The question taken up next concerns Mg2ZnCdSe4 (P4/mmm): which biaxial strain in the (110) plane gives it a density of 5.451 g/cm³, to within 0.008 g/cm³? It is settled by calculations with r2SCAN in the unnamed plane-wave code. Calculations are available at -2.25, -1.5, -0.75 and 0 % and at no other settings.

Starting at 0 % gives a value of 5.399 g/cm³.

It is known that stretching a crystal usually lowers its density. Given a value that is too low, the search turns to -1.5 %, where the result is 5.506 g/cm³.

According to a straight line through the two most recent results, the target lies at about -0.73 %. Since the nearest setting available is -0.75 %, the next run is made there and gives 5.452 g/cm³.

Here the result agrees with the target of 5.451 g/cm³ to within the tolerance, and the search closes after three runs.